The aim here is to find the pressure that gives HgPbTeSe (R3m) a volume per atom of 28.987 Å³, within 0.100 Å³. I ran the calculations with r2SCAN in VASP 6.6.1. Runs can be done at 0, 0.5, 1 and 1.5 GPa and at no other setting.

I started at 0 GPa, which gave 30.169 Å³. The value so far is too high. Since pressure lowers the volume per atom, I moved to 1 GPa, which gave 28.483 Å³. Drawing a straight line through the last two results, I expected the target near 0.70 GPa. The closest setting I could use was 0.5 GPa, which gave 28.933 Å³. Since this lies within the tolerance, no further runs were needed. The search took three runs in total.